**Selecting one of the crystals of space group C2/c by its band gap**

Which of 12 crystals of space group C2/c has a band gap of 2.187 eV, within 0.200 eV? The band gap is calculated one candidate at a time with r2SCAN in VASP. For each candidate, the mean nearest-neighbour distance from earlier calculations is shown in the table.

| candidate | mean nearest-neighbour distance (Å) |
|---|---|
| CsLuC2O6 | 1.55 |
| Li7TaAs4 | 2.55 |
| V2O5 | 1.70 |
| MgZn2 | 2.72 |
| Al2Si2O7 | 1.64 |
| Ga2Ge2O7 | 1.76 |
| MgSiO3 | 1.69 |
| K2As4S7 | 2.39 |
| YGa2N3 | 2.09 |
| Y3InN4 | 2.40 |
| LaNbSe4 | 2.60 |
| YSc2N3 | 2.27 |

Among crystals of space group C2/c, earlier results link a larger mean nearest-neighbour distance to a smaller band gap in most cases. We use this to choose.

MgZn2 is calculated first. The band gap is 0.000 eV.

Too low. Next is YSc2N3, whose mean nearest-neighbour distance is smaller at 2.27 Å. The result is 0.435 eV.

This is too low. A crystal with a smaller mean nearest-neighbour distance is next: Ga2Ge2O7, with 1.76 Å. It gives 3.462 eV.

The linear estimate for the mean nearest-neighbour distance is about 1.97 Å. YGa2N3 comes closest among the remaining candidates, at 2.09 Å. Result: 2.124 eV.

This crystal matches the target. No further candidates are needed.